Target: a mean nearest-neighbour distance of 2.7370 Å for Cr3Te4 (C2/m), within 0.0020 Å. Setting to vary: biaxial strain in the (010) plane. Each value is calculated with PBE in the unnamed plane-wave code. The available settings are -3, -2, -1 and 0 %. No other values can be run.

The search begins at 0 %, where the value is 2.7527 Å. The current result is too high. We know that stretching a crystal usually moves its atoms apart. So we move to −1 %. The result there is 2.7433 Å.

The last two runs define a straight line. It meets the target at roughly −1.7 %. At −2 %, the nearest setting, we get 2.7331 Å. Result: no setting works. −2 % and −1 % sit next to each other and bracket 2.7370 Å. Neither is close enough. The nearest is −2 % at 2.7331 Å. Interpolating linearly between them gives about −1.6 %.